The mean nearest-neighbour distance of SnSiO4 (R-3m) is to be brought to 1.6907 Å, within 0.0020 Å, by choosing the pressure. Each run is a PBEsol calculation in CP2K 2026.2. Calculations can only be run at the following settings: 0, 2, 4 and 8 GPa.

The first run, at 0 GPa, gives 1.6958 Å. The current result is too high. Given that pressure usually brings the atoms closer together, 4 GPa is the sensible next choice, and it yields 1.6758 Å. The results at 0 GPa and 4 GPa bracket the target. At 2 GPa, between them, we obtain 1.6854 Å. No setting meets the tolerance. The neighbouring settings 0 GPa and 2 GPa give results either side of the target of 1.6907 Å, but neither lies close enough. The nearer is 0 GPa, with 1.6958 Å, and a straight line between the two results reaches 1.6907 Å at about 1.0 GPa.